## Tuning the in-plane stress of CoNi2Cu2 (R3m) by biaxial strain in the (0001) plane

At which biaxial strain in the (0001) plane does CoNi2Cu2 (R3m) have an in-plane stress of -3.733 GPa, to within 0.600 GPa? We address this with r2SCAN calculations in the unnamed plane-wave code. Only the settings -1.5, -0.75, +0.75 and +1.5 % were available for the runs.

The starting point is +1.5 %. It gives 5.840 GPa. The value obtained so far is too high. Since more stretching needs more tensile stress, the search moves to -0.75 %. This run gives -3.383 GPa. The tolerance is met, and the search stops after two runs.